Out of 11 crystals that contain zinc, we want the one with a band gap of 3.174 eV, give or take 0.200 eV. Each candidate gets its own optB88-vdW+U run in VASP. Structures first, then these numbers. The structures were relaxed with PBEsol.

First, the mean atomic mass. We already have it for all of them:

<table>
<tr><th>candidate</th><th>structure</th><th>mean atomic mass (u)</th></tr>
<tr><td>CaZnSO</td><td>Pmm2</td><td>38.4</td></tr>
<tr><td>MgZnSi2O6</td><td>R3</td><td>24.2</td></tr>
<tr><td>MgZnGe2O6</td><td>R3</td><td>33.1</td></tr>
<tr><td>CaZnS2</td><td>Pmmn</td><td>42.4</td></tr>
<tr><td>ZnHgSeS</td><td>R3m</td><td>94.3</td></tr>
<tr><td>ZnCd5O6</td><td>P31m</td><td>60.3</td></tr>
<tr><td>CaZnO2</td><td>Pmmn</td><td>34.4</td></tr>
<tr><td>Ca2Zn2S3O</td><td>Pmm2</td><td>40.4</td></tr>
<tr><td>Zn3Hg3SeS5</td><td>P3m1</td><td>86.4</td></tr>
<tr><td>MgHf2ZnO6</td><td>R3</td><td>54.3</td></tr>
<tr><td>Ca2Zn2SO3</td><td>Pmm2</td><td>36.4</td></tr>
</table>

Here is a useful trend. Among crystals that contain zinc, when the mean atomic mass is higher, the band gap is mostly smaller. Earlier results show this. We follow it.

1. Let's begin with Zn3Hg3SeS5. We get 0.000 eV.
2. Below target. Next is CaZnS2, whose mean atomic mass is lower, at 42.4 u. We get 2.364 eV.
3. A linear estimate from the last two results says: mean atomic mass near 27.3 u. The nearest candidate left is MgZnSi2O6, with 24.2 u. Result: 4.984 eV.
4. Put a straight line through the last two results. It puts the target at a mean atomic mass of about 36.8 u. Of those left, Ca2Zn2SO3 comes closest, at 36.4 u. It gives 1.642 eV.
5. The straight line through the last two results hits the target near 30.8 u in mean atomic mass. Of the crystals left, MgZnGe2O6 is nearest, with 33.1 u. It comes out at 3.296 eV.

That is within the tolerance of the target. So we have found it, after five runs.